Runs with PBE in VASP 6.6.1 were carried out on SrScCu10 (P6/mmm) to find the pressure that gives a lattice parameter c of 8.0398 Å, within 0.0100 Å. Runs are possible at 0, 4, 8 and 16 GPa and at no other settings.

A first run was made at 16 GPa, giving 7.9285 Å.
It is known that pressure usually shortens the lattice parameters. As the current value is too low, 8 GPa is chosen for the next run, and a value of 8.0387 Å is obtained.
As the target is reached within the tolerance, the search is stopped. Two runs were made in all.